**Screening crystals that contain calcium for a target shear modulus**

Target: a shear modulus of 38.3 GPa, within 2.0 GPa, among 10 crystals that contain calcium. Each candidate is calculated with PBEsol in VASP, one after the other.

Earlier calculations provide the formation energy for the candidates as follows.

```
candidate  structure  formation energy (eV/atom)
Ca2TiSnO6         R3                     -2.7784
SrCaF4        P4/mmm                     -3.9505
Ca3GeP         Pm-3m                     -0.5786
Ca3GeAs        Pm-3m                     -0.5040
CaZn3O4         R-3m                     -1.7622
Ca4Sb2O       I4/mmm                     -1.6824
Ca2AsCl         P3m1                     -1.6468
CaMg2Sb2       P-3m1                     -0.7198
CaMg2As2       P-3m1                     -0.9426
Ca6SiSnO2     P4/mmm                     -1.6268
```

Among crystals that contain calcium, a higher formation energy mostly goes with a lower shear modulus, according to earlier results. This guides the choice of candidates. The first run, for Ca2TiSnO6, yields a shear modulus of 59.2 GPa. With the value too high, Ca6SiSnO2 follows, with a higher formation energy of -1.6268 eV/atom. It yields 51.2 GPa. The result lies above the target. Next is CaMg2As2, whose formation energy of -0.9426 eV/atom is higher, and the calculation gives 38.0 GPa. With this value inside the tolerance, the crystal is the one sought, and the workflow finishes after three runs.